We have 13 crystals that contain germanium. We want one with a mean nearest-neighbour distance of 2.606 Å, give or take 0.020 Å. Each candidate is calculated in turn, using PBEsol in VASP 6.6.1. The table below lists the mean atomic mass of each candidate. These values are already known.

\begin{tabular}{lrr}
\hline
candidate & structure & mean atomic mass (u) \\
\hline
Ru2SiGe & Pmn2\_1 & 75.7 \\
Si5Ge & Pm & 35.5 \\
GeSn & P3m1 & 95.7 \\
CaAl2Ge2 & P-3m1 & 47.9 \\
Ge2C & I4\_1/amd & 52.4 \\
ZrSiGeO6 & P2 & 32.0 \\
TiGe2 & Fddd & 64.4 \\
Hf2Ti2Si3Ge & Pm & 76.2 \\
PtIrSiGe & P2\_1/m & 122.0 \\
Ti5GeSnC5 & Cm & 40.9 \\
HfTiGe2 & Cmmm & 92.9 \\
Mo3Ge & P6\_3/mmc & 90.1 \\
V3GeSnC3 & Pmm2 & 47.5 \\
\hline
\end{tabular}

Among crystals that contain germanium, a higher mean atomic mass mostly goes with a larger mean nearest-neighbour distance. This guides our choice.

We start with Si5Ge. The result is 2.359 Å. To bring the value up, the next candidate has a higher mean atomic mass: TiGe2 (64.4 u). The result is 2.615 Å. That is our crystal. In total we made two runs.